Which thickness of a hydrogen-capped film with (110) faces gives the wanted ionisation energy for SiGe (zinc blende)

I look for the thickness of a hydrogen-capped film with (110) faces that gives SiGe (zinc blende) an ionisation energy of 4.556 eV, within 0.010 eV. Method: PBE, run in ABINIT. The available settings are 6, 7.9, 9.9 and 11.9 Å, and nothing in between.

First run, at 6 Å: 4.755 eV.

I started at one end of the available settings and the value was too high. Every remaining setting lies on one side. With 7.9 Å the value is 4.625 eV.

Closer, not there yet. I continue to 11.9 Å and get 4.515 eV.

The target lies between the results at 7.9 Å and 11.9 Å, so I try 9.9 Å. It gives 4.555 eV.

This is close enough to 4.556 eV. The search ends after four runs.